### Finding the pressure that gives ZnSiN2 (P3m1) the wanted lattice parameter a

At which pressure does the lattice parameter a of ZnSiN2 (P3m1) come to 3.026 Å, within 0.003 Å? Calculations with PBE in GPAW 26.7.0 answer this. Runs can only be set up at the following settings: 0, 3, 6 and 9 GPa.

The search begins at 0 GPa, which gives 3.076 Å. So far the result is too high, and it is known that pressure usually shortens the lattice parameters. The search therefore continues with 3 GPa and obtains 3.058 Å. From a linear estimate based on the last two runs, the target lies near 8.3 GPa. The closest setting we can use is 9 GPa, giving 3.025 Å. This result lies within the tolerance, and the search ends here.

For reference, here are the runs just described, listed in the order in which they were done.

| pressure (GPa) | a (Å) |
|---|---|
| 0 | 3.076 |
| 3 | 3.058 |
| 9 | 3.025 |